Picking one of the crystals of four elements by its maximum zone-centre phonon frequency without LO shift

The question was which of 14 crystals of four elements had a maximum zone-centre phonon frequency without LO shift of 738.3 cm⁻¹, within 20.0 cm⁻¹. We calculated the maximum zone-centre phonon frequency without LO shift one candidate at a time, with PBEsol in VASP. Each candidate had a bulk modulus from previous calculations. These values are listed below.

```
candidate,structure,bulk modulus (GPa)
BaCaTi2O6,Fm-3m,184.04
Al2InAs2N,I-4m2,85.43
Ba2YBiO6,Fm-3m,126.92
BaSrPb2O6,Fm-3m,119.57
Al2GaInN4,P-42m,179.31
Zn3HgSeS3,R3m,69.97
KLaTi2O6,P4/mmm,190.18
Al4Ga2As5P,P3m1,73.73
Ba2BiPO6,Fm-3m,150.83
Lu2ScInN4,I-4m2,187.60
CsGeI2Br,Cm,13.80
AlIn2P2N,Imm2,91.03
CdCu2SiSe4,I-42m,69.74
Hf2ZnCdO6,R3,158.67
```

For crystals of four elements, earlier data linked bulk modulus and maximum zone-centre phonon frequency without LO shift. A higher bulk modulus mostly came with a higher maximum zone-centre phonon frequency without LO shift. That guided which candidate we tried. The first candidate was Zn3HgSeS3. Its maximum zone-centre phonon frequency without LO shift came out as 301.4 cm⁻¹. The value fell short, so we moved to a higher bulk modulus. KLaTi2O6, at 190.18 GPa, gave 736.2 cm⁻¹. This crystal met the target of 738.3 cm⁻¹. The search ended.